The question is at which biaxial strain in the (0001) plane the maximum zone-centre phonon frequency without LO shift of Sn4TeS7 (P3m1) reaches 298.4 cm⁻¹, within 2.0 cm⁻¹, and MACE-MPA-0+D3(BJ) calculations in MACE are used to find it. The choice is restricted to -1.5, 0, +1.5 and +3 %, since those are the only settings at which runs can be made.

Starting at 0 %, the calculation yields 310.0 cm⁻¹.

That is higher than wanted. To find out in which direction to move, a second run was done at +1.5 %, with the result 298.8 cm⁻¹. With 298.8 cm⁻¹ at +1.5 %, the target of 298.4 cm⁻¹ is reached within tolerance, which took two runs.